# Finding the share of Ag replaced by Li that gives AlAgTe2 (P3m1) a set band gap

At which share of Ag replaced by Li does the band gap of AlAgTe2 (P3m1) come to 5.714 eV, within 0.040 eV? We find out with LC-ωPBE in VASP. Our data set gives results at 0, 33.3, 66.7 and 100 % only.

The first run, at 33.3 %, gives 5.142 eV. Too low. To find the direction we need a second point. At 66.7 % the result is 5.433 eV. We draw a straight line through the last two results. It hits the target near 99 %. We run at 100 %, the closest setting, and get 5.707 eV. We are within the tolerance now, and the search stops after three runs.